# Finding a desired minimum direct gap among crystals that contain indium

We look among 14 crystals that contain indium for one with a minimum direct gap of 4.43 eV, within 0.20 eV. The minimum direct gap is calculated for one candidate at a time, with mBJ in VASP. The crystal structures were relaxed with r2SCAN beforehand. The mean atomic mass is known for every candidate. It is listed below.

| candidate | mean atomic mass (u) |
|---|---|
| In3SbAsP (Pm) | 95 |
| GaIn3N4 (Pm) | 59 |
| ScInN2 (C2/m) | 47 |
| AlGaIn2Sb4 (P-4m2) | 102 |
| Sc2AlInO6 (P-6m2) | 33 |
| InHO2 (Pmn2_1) | 37 |
| YScIn2N4 (Cm) | 52 |
| YSc4In3N8 (Pm) | 45 |
| AlIn4SbAs4 (Cm) | 91 |
| ScAlIn2N4 (Cm) | 45 |
| ScInO3 (P6_3/mmc) | 42 |
| AlIn2P3 (P3m1) | 58 |
| NbInPb2O6 (P4/mmm) | 72 |
| ScInO3 (R-3) | 42 |

Earlier results for crystals that contain indium show that a higher mean atomic mass mostly goes with a smaller minimum direct gap. This guides the choice. For ScAlIn2N4, the first candidate, the minimum direct gap is 2.86 eV. Below the target, the search moves to a lower mean atomic mass and takes InHO2 (37 u). This gives 3.92 eV. By a straight line through the last two points, the target lies near a mean atomic mass of 33 u. We take Sc2AlInO6, with 33 u, and obtain 4.52 eV. The result is close enough to 4.43 eV, so this is the crystal looked for.